At which pressure does the density of MoSi2 (I4/mmm) come to 6.621 g/cm³, to within 0.020 g/cm³? This question is addressed through r2SCAN calculations carried out in VASP. The runs are restricted to 0, 4, 8 and 12 GPa, and no other settings are available.

The initial run was made at 0 GPa and produced 6.293 g/cm³. The value obtained so far is too low. Since pressure raises the density, the next run was made at 8 GPa, which gives 6.511 g/cm³.

On a straight-line estimate through the last two results, the target lies at about 12.0 GPa. The next run was therefore made at 12 GPa, the nearest possible setting, and gave 6.612 g/cm³. The result is within the tolerance, so no further runs are required.